Adjusting biaxial strain in the (0001) plane to set the volume per atom of AlGaBi2 (P3m1)

The question is at which biaxial strain in the (0001) plane the volume per atom of AlGaBi2 (P3m1) equals 32.77 Å³, to within 0.07 Å³. It is answered by PBEsol calculations carried out in GPAW. Runs are available only at the following settings: 0, +1, +2 and +3 %.

The first run is made at 0 % and gives 31.77 Å³.
As stretching a crystal usually gives it more volume, a value that is too low indicates on which side to continue. The next run uses +2 % and yields 32.72 Å³.
This is within the tolerance, and the search ends.